Runs with PW91 in SIESTA 5.4.2 are used to find a crystal with an electron affinity of 4.9 eV, within 0.1 eV. There are 8 sheets that contain chlorine to choose from, and they are calculated one at a time.

The band gap of each candidate is known from earlier calculations. The table lists these values.

```json
[
  {"candidate": "PbCl2", "band gap (eV)": 3.1},
  {"candidate": "ScCl3", "band gap (eV)": 3.8},
  {"candidate": "LaCl3", "band gap (eV)": 4.5},
  {"candidate": "LuCl3", "band gap (eV)": 5.1},
  {"candidate": "AlCl3", "band gap (eV)": 5.3},
  {"candidate": "CrCl3", "band gap (eV)": 1.8},
  {"candidate": "GaCl3", "band gap (eV)": 3.7},
  {"candidate": "Al2Cl5F", "band gap (eV)": 5.3}
]
```

Within sheets that contain chlorine, the electron affinity is mostly smaller where the band gap is larger. This rule from earlier results directs the search.

Al2Cl5F is calculated first. It gives 2.3 eV. The target is higher than this. A smaller band gap is needed. CrCl3, with 1.8 eV, yields 5.1 eV. The value is above the target. The next candidate should have a larger band gap. PbCl2 has 3.1 eV, and it gives 4.4 eV. The band gap of the wanted crystal is expected between 1.8 eV and 3.1 eV. This follows from the results so far and the rule used in the search. No untried candidate falls between these values. The search closes after three runs. The nearest result is that of CrCl3, at 5.1 eV.